Calculations with SevenNet-l3i5 in SevenNet were used to determine at which biaxial strain in the (0001) plane the maximum zone-centre phonon frequency without LO shift of AlBN2 (R3m) comes to 946.7 cm⁻¹, within 3.0 cm⁻¹. Runs are available at -2, -1, 0, +1 and +2 % and at no other settings, which means the setting in question can only be one of these.

The first run, at 0 %, gives 965.0 cm⁻¹.

Since the value is too high and one run cannot indicate the direction, a second calculation is carried out at -2 %, with a result of 939.1 cm⁻¹.

A linear estimate from the last two results places the target near -1.4 %. The closest setting available is -1 %, where the value is 952.2 cm⁻¹.

The settings -2 % and -1 % sit next to each other and their results enclose 946.7 cm⁻¹, but both fall outside the tolerance. Of the two, -1 % comes closest, at 952.2 cm⁻¹. A straight line drawn between the results meets the target at roughly -1.4 %.